We searched for the number of layers that brought the electron affinity of WSe2 (P6_3/mmc) to 4.00 eV, within 0.02 eV, using rev-vdW-DF2 calculations performed with VASP. The grid of settings comprised 1, 2, 3 and 5 layers only.

The first run, at 1 layer, gave 3.70 eV.
Since the result from the extreme setting used first was too low, all remaining candidates lay on one side of it. The run with 2 layers followed and yielded 3.92 eV.
The last step had moved in the right direction but not far enough, so the next run was made further on, at 3 layers. It gave 4.00 eV.
This was within the tolerance, and the search ended.